I looked for the share of Se replaced by S at which Pb2TeSe (R-3m) has a density of 8.371 g/cm³, allowing 0.010 g/cm³ either way, using PBEsol in the unnamed code. Please keep in mind that the runs are restricted to 0, 25, 50, 75 and 100 %.

I began at 75 %, which gave 8.196 g/cm³. The result is too low, but a single run cannot indicate the direction. A second run at 25 % gave 8.314 g/cm³. The last two runs, joined by a straight line, suggest about 1 %. At 0 %, the nearest setting available, the result was 8.373 g/cm³. As this is within the tolerance, no further runs were needed. The search took three runs in total.

Below is a table of all the runs mentioned, kept in their original order.

\begin{tabular}{lr}
\hline
share replaced (\%) & density (g/cm³) \\
\hline
75 & 8.196 \\
25 & 8.314 \\
0 & 8.373 \\
\hline
\end{tabular}